**Determination of the biaxial strain in the (001) plane that yields a prescribed volume per atom in Sc3Al2InN6 (P4mm)**

The biaxial strain in the (001) plane at which the volume per atom of Sc3Al2InN6 (P4mm) reaches 10.674 Å³, within 0.020 Å³, is sought here by calculations with PET-MAD-S 1.6 in UPET. The settings considered here are restricted to -0.8, 0, +0.8 and +1.6 %.

At 0 %, a value of 10.632 Å³ is obtained. It is known that stretching a crystal usually gives it more volume. With the current value too low, the calculation was therefore repeated at +0.8 %, which yielded 10.747 Å³. No setting was found that meets the target. The results for 0 % and +0.8 %, which are adjacent, enclose 10.674 Å³, yet both lie outside the tolerance. The nearest value, 10.632 Å³, is obtained with 0 %, and a straight line between the two results reaches the target at roughly +0.29 %.